## Tuning the lattice parameter b of HfO2 (P2_1/c) by share of Hf replaced by Zr

For HfO2 (P2_1/c), we look for the share of Hf replaced by Zr that brings the lattice parameter b to 5.2676 Å, allowing a tolerance of 0.0040 Å. Each run is a calculation with MACE-MPA-0 in MACE. The calculations are limited to a fixed set of settings, namely 0, 25, 50, 75 and 100 %, and no values in between are available.

The first calculation is done at 75 %. It gives 5.2450 Å. The value is below the target. With a single point the direction is not yet known, so a second run follows at 25 %. It gives 5.2006 Å. We moved further from the target with that step. At 100 %, on the opposite side, the result is 5.2684 Å. This result is within the tolerance, so the search is finished. If we interpolate between the runs, the value of exactly 5.2676 Å falls near 99.1 %.